Using r2SCAN+rVV10 in VASP 6.6.1, we compute the minimum direct gap of 14 crystals of two elements one by one until a candidate reaches 1.0 eV within 0.1 eV. A preceding relaxation with PBE provides the crystal structures used here. The table below lists the mean atomic mass, which we know in advance for all candidates.

```
candidate  structure  mean atomic mass (u)
SnO2             R32                  50.2
RuSi           P2_13                  64.6
Si3Sn             R3                  50.7
Si3C              R3                  24.1
In2O3         P6/mmm                  55.5
ZnS           P6_3mc                  48.7
Si7Ge5          P3m1                  46.6
Y2O3          P6/mmm                  45.2
Al2O3           C2/m                  20.4
Si2Sn          P-3m1                  58.3
Ga2O3           R-3c                  37.5
Si5Ge3          P3m1                  44.8
Y2O3            R-3m                  45.2
ZrO2          rutile                  41.1
```

The choice of candidates follows a trend seen in earlier results for crystals of two elements. In these, a higher mean atomic mass usually comes with a smaller minimum direct gap.

For Si3Sn, the first candidate, the calculation gives 0.7 eV. A lower mean atomic mass should raise the result, so we calculate Si7Ge5, with 46.6 u, and find 1.0 eV. The crystal thus meets the target of 1.0 eV, and no further candidate is needed.